We look for the strain along a shortest lattice vector under uniaxial stress that brings the ionisation energy of InAgI2 (single layer) to 5.607 eV, within 0.004 eV, using PBE calculations in GPAW. We can compute the crystal only at -1.6, -0.8, 0, +0.8 and +1.6 %.

We start at 0 % and obtain 5.575 eV.

The value falls short, but a single point gives no direction. A second run at -0.8 % yields 5.548 eV.

Drawing a straight line through the two latest points puts the target near +0.95 %. At +0.8 %, the nearest setting we can use, the value is 5.596 eV.

The direction is right, the distance not yet. At +1.6 %, the value is 5.615 eV.

Neither +0.8 % nor +1.6 % hits the target within the tolerance, although these neighbouring settings bracket 5.607 eV. The closest result belongs to +1.6 %, at 5.615 eV. Drawing a straight line between the two gives an estimate of about +1.26 % for where the target lies.